The volume per atom of ZnCu (R-3m) depends on the share of Zn replaced by Pd. Target: 12.4 Å³, tolerance 0.1 Å³. Each run is a PET-MAD-S 1.6 calculation in UPET. Runs are possible at 0, 33.3, 66.7 and 100 % only.

First run, at 66.7 %: 13.0 Å³.

The value is above target. To find the direction, we run at 0 %. Result: 12.4 Å³. The target was 12.4 Å³. This result is within the tolerance, so the search stops.